Selecting a crystal from crystals of space group Pm by its minimum direct gap

We search 12 crystals of space group Pm for a crystal with a minimum direct gap of 5.4 eV, accepting deviations up to 0.1 eV. Each candidate is calculated separately with PBEsol in Quantum ESPRESSO 7.5. For each candidate, the mean nearest-neighbour distance is already known from previous calculations, as the table shows.

```
candidate	mean nearest-neighbour distance (Å)
Ga4As3P	2.40
Al2Ga2SbP3	2.40
Al2GaInAs3P	2.44
ScAlGa2N4	1.93
BaPbC2S2N2Cl2	1.96
MgBe3O4	1.67
Zr2TiPb3O9	2.05
NaAuH2S2	1.76
AlGa4In3N8	1.96
Zn6WTeN8	1.96
AlGa3SbAs3	2.48
Ga4TeSeS2	2.38
```

Among crystals of space group Pm, a larger mean nearest-neighbour distance has in earlier results mostly gone together with a smaller minimum direct gap. The search uses this to decide which candidate to try.

1. The search starts with Al2GaInAs3P, whose minimum direct gap is calculated to be 1.0 eV.
2. Since the result lies below the target, we turn to a crystal with a smaller mean nearest-neighbour distance, namely MgBe3O4 at 1.67 Å. It gives 5.5 eV.

That agrees with the target of 5.4 eV closely enough, so this is the crystal in question, and the search stops.